# Controlling the volume per atom of TaMoP2Cl2 (P-6m2) by pressure

The question is at which pressure the volume per atom of TaMoP2Cl2 (P-6m2) reaches 17.027 Å³, within 0.050 Å³. Calculations with PBE+D3(BJ) in VASP 6.6.1 answer it. Calculations are available only at 0, 1, 2 and 4 GPa, so the answer must be chosen from these settings.

The search begins at 0 GPa with a value of 17.306 Å³. It is known that pressure lowers the volume per atom. The present value is too high, so the search moves to 1 GPa and obtains 17.036 Å³. This meets the target of 17.027 Å³ within the tolerance, and no further runs are needed.